**Screening crystals that contain yttrium by their effective hole mass**

Which of 8 crystals that contain yttrium has an effective hole mass of 0.6 mₑ, within 0.1 mₑ? To find out, we calculate the effective hole mass with rev-vdW-DF2 in CP2K 2026.2, one candidate at a time. Before these calculations, the structures had been relaxed with another method, PBEsol.

Before starting, it helps to look at the band gap of the candidates, which earlier calculations have already provided.

```
candidate	band gap (eV)
YSc2Ga2N5 (Immm)	0.857
YSc2AlN4 (P1)	0.383
YClO (P4/nmm)	5.120
YScAlN3 (P3m1)	2.186
Y2ScAlGa4N8 (C2/m)	1.338
YSc2InN4 (P2/m)	0.768
YScNb2O8 (P2)	3.325
YSc2Al2N5 (Immm)	0.510
```

Among crystals that contain yttrium, earlier results show that the effective hole mass is mostly larger when the band gap is larger. This guided which candidate we tried. We start with YSc2Al2N5. Its effective hole mass is 0.4 mₑ. Since we are below the target, we look for a larger band gap. For YSc2Ga2N5 it is 0.857 eV, and the result is 0.4 mₑ. This is too low, so we next take a crystal with a larger band gap: Y2ScAlGa4N8, whose band gap is 1.338 eV. It gives 0.6 mₑ. This crystal fulfils the target of 0.6 mₑ. It is the one we were looking for, found after three runs.